### Pressure and the density of Ru (hcp)

PBEsol calculations in the unnamed plane-wave code locate the pressure that gives Ru (hcp) a density of 13.12 g/cm³, within 0.05 g/cm³. The available runs cover -1, 0, 0.9, 2.1, 9, 15, 22.5 and 30 GPa and no settings in between.

We start at 0.9 GPa and obtain 12.63 g/cm³. The current result is too low, and pressure raises the density. The search therefore tries 2.1 GPa next and obtains 12.67 g/cm³.

From the last two runs, a linear estimate gives about 15.60 GPa. The closest setting is 15 GPa, and it gives 13.10 g/cm³. The result lies within the tolerance, which ends the search after three runs.